The task here is to find the pressure at which CdTe (zinc blende) has a minimum direct gap of 2.105 eV, allowing 0.020 eV either way. The calculations use PBEsol0 in PySCF. For the structures themselves I relied on a prior relaxation with PBEsol. I can only run the calculation at the following settings: 0, 1, 2 and 4 GPa.

My first run is at 0 GPa. The result is 2.004 eV. My first run used a setting at the end of the range, and its value came out too low. Only settings on one side remain, so I try 2 GPa next, which gives 2.178 eV. A straight line through the last two runs reaches the target at about 1.2 GPa. The nearest setting available is 1 GPa, which gives 2.094 eV. With this I have reached 2.105 eV within the tolerance, after three runs in all.